This section determines the volume per atom at which the pressure of Zr (Pm-3m) reaches -5.4 GPa, within 0.7 GPa. The question is answered by calculations with r2SCAN in VASP. Calculations can be performed only at the following settings: 21.571, 22.552, 23.532, 24.513, 26.474 and 27.454 Å³.

The search begins at 21.571 Å³, where the result is 10.9 GPa.

The result so far is too high. The relation that a smaller volume means a higher pressure determines the side on which the search continues, and the calculation at 22.552 Å³ yields 6.8 GPa.

The last step went in the right direction but not far enough. The next run is therefore made at 23.532 Å³, further along, and gives 3.3 GPa.

A linear estimate based on the last two results places the target near 25.97 Å³. The run is therefore made at 26.474 Å³, the closest available setting, and yields -4.0 GPa.

A straight line fitted to the last two values meets the target at approximately 27.04 Å³. The run at 27.454 Å³, the setting closest to this estimate, returns -5.8 GPa.

The target is thereby reached within the tolerance, and the search closes after five runs.